### Selecting from crystals that contain sulfur by effective hole mass

This section describes a search among 10 crystals that contain sulfur for an effective hole mass of 3.008 mₑ, within a tolerance of 0.030 mₑ. Each candidate was calculated in turn with PBE+D3(BJ) as implemented in Quantum ESPRESSO. Before these calculations, the structures were relaxed with a different method, PBEsol. Below, the candidates are listed together with their band gap from earlier calculations.

```
candidate	structure	band gap (eV)
MgHgS2	P3m1	0.8
Cs2HgS2	Pbam	2.3
CuAg3S2	Ibam	0.8
SiSnS4	I-4	2.2
Mg3Hg3Se4S2	Cm	0.5
Mg5Cd2Hg3TeSeS8	Pm	0.4
MgCd3Se2S2	P3m1	0.9
Zn3CdSeS3	P3m1	1.4
Zn8Se3S5	P3m1	1.6
SiPbS4	I-4	0.9
```

The choice is guided by earlier results for crystals that contain sulfur: those with a larger band gap mostly also have a larger effective hole mass.

The search begins with Mg3Hg3Se4S2. Its effective hole mass is 0.192 mₑ.

The value lies below the target. A crystal with a larger band gap is therefore next: Cs2HgS2, whose band gap is 2.3 eV. It gives 3.002 mₑ.

This crystal is the one we were looking for, and the search ends here.